At which pressure does the lattice parameter c of LaScO3 (P-6m2) reach 2.9344 Å, within 0.0020 Å? We answer this with PET-OMAD-S calculations in UPET. The choice of settings is limited to 0, 1.5, 3 and 6 GPa.

A first run at 0 GPa returns 2.9427 Å. So far the result is too high. We know that pressure usually shortens the lattice parameters. This points to 3 GPa as the next setting, which gives 2.9265 Å. A straight line through the last two points hits the target at about 1.5 GPa. At 1.5 GPa, the closest available, we obtain 2.9355 Å. The deviation from the target of 2.9344 Å is within the tolerance, so no further runs are needed.